Searching among crystals that contain nickel for a chosen band gap on the k-point mesh

To find which of 11 crystals that contain nickel reaches a band gap on the k-point mesh of 3.6 eV within 0.2 eV, candidates are calculated in turn with PBE+U in VASP. A gap below 0.1 eV counts as zero. The table below gives the formation energy of each candidate, taken from earlier calculations.

| candidate | formation energy (eV/atom) |
|---|---|
| Ni3SiO5 (P4/nmm) | -1.87 |
| La2NiGeO6 (R-3) | -2.88 |
| CsNiSnF7 (Cmcm) | -2.72 |
| NaCrNiF6 (P4_2nm) | -2.82 |
| Na3CoNiO4 (Cmcm) | -1.45 |
| Cs2KNi3F9 (P6_3/mmc) | -2.62 |
| Sr4NiMoO8 (Cmmm) | -2.67 |
| Na2VNiO4 (Imma) | -1.98 |
| GdGaNi2Si2 (Cmcm) | -0.57 |
| BaLu2Ni2O7 (C2/m) | -2.62 |
| Li2NiAgO3 (Pm) | -1.23 |

Previous work on crystals that contain nickel indicates that a higher formation energy usually accompanies a smaller band gap on the k-point mesh. This relation helps decide which candidate to try next.

Starting with NaCrNiF6, we obtain 3.9 eV.

As the result exceeds the target, we turn to a crystal with a higher formation energy, namely Sr4NiMoO8 (-2.67 eV/atom), which yields 1.7 eV.

Joining the last two results with a straight line points to a formation energy of about -2.80 eV/atom. Among those still untried, CsNiSnF7 (-2.72 eV/atom) is nearest, and its result is 3.6 eV.

This crystal meets the requirement, and the search is complete after three runs.